The aim was to find which of 12 films that contain gallium has a surface energy of 1.06 J/m², within 0.06 J/m². Candidates were calculated one after another using PBEsol in Quantum ESPRESSO.

Previous calculations give the mean nearest-neighbour distance of all candidates. They are summarised in the table that follows.

| candidate | crystal structure | film | mean nearest-neighbour distance (Å) |
|---|---|---|---|
| Sc2AlGaN4(110) | P4/mmm | 8.7 Å | 2.0688 |
| Al2GaN3(100) | Cmc2_1 | 14.1 Å | 1.8688 |
| AlGaInN3(100) | P2_1 | 14.7 Å | 1.9299 |
| AlGa3As3P(11-20) | R3m | 7.9 Å | 2.3986 |
| AlGa2In2P5(11-20) | R3m | 4.0 Å | 2.3335 |
| AlGaO3(110) | C2/m | 11.6 Å | 1.7785 |
| LaGaO3(11-20) | R-3c | 11.1 Å | 2.0257 |
| ZnGa4Ni(100) | C2/m | 10.0 Å | 2.4125 |
| Ga3InN4(010) | Cm | 4.9 Å | 1.9075 |
| Al2Ga3P4N(11-20) | R3m | 7.5 Å | 2.1907 |
| Ga2InN3(100) | Cmc2_1 | 9.9 Å | 1.9335 |
| GaInN2(10-10) | R-3m | 4.5 Å | 1.9766 |

In earlier results for films that contain gallium, crystals whose mean nearest-neighbour distance is larger mostly have a lower surface energy. We rely on this trend when selecting candidates.

The first candidate was Ga2InN3(100), with a surface energy of 1.74 J/m². With the result above the target, we turned to Sc2AlGaN4(110), whose mean nearest-neighbour distance of 2.0688 Å is larger. It yielded 1.08 J/m². It is therefore the crystal that was looked for. The search required two runs.